## Band gap target across crystals that contain indium

This search looks for a crystal among 11 crystals that contain indium whose band gap comes to 0.35 eV, to within 0.03 eV. Each is calculated in turn with WC in ABINIT 10.8.3. These calculations start from structures relaxed with PBE.

Available beforehand: mean atomic mass for every candidate.

```
candidate     structure  mean atomic mass (u)
In2CuAgSe4          I-4                  89.6
Ga3InSb3As         Amm2                  95.5
Ga3InSb3P           R3m                  90.0
AlInAs2            P3m1                  72.9
AlGaIn2N4            Cm                  47.8
YAl3In4N8            Cm                  46.3
Al4In2Sb4AsP       P3m1                  77.5
Ga3InSb4           Amm2                 101.4
Al3GaIn4N8           Cm                  45.1
AlIn3N4            C2/m                  53.4
MgZnIn4O8         F-43m                  48.4
```

Guide for the selection: in earlier results for crystals that contain indium, mean atomic masses and band gaps mostly move in opposite directions. Starting point AlGaIn2N4, result 0.70 eV. This is too high, so a crystal with a higher mean atomic mass comes next: AlIn3N4, whose mean atomic mass is 53.4 u. It gives 0.36 eV. That matches the target of 0.35 eV, so this crystal is the answer. Search closed after two runs.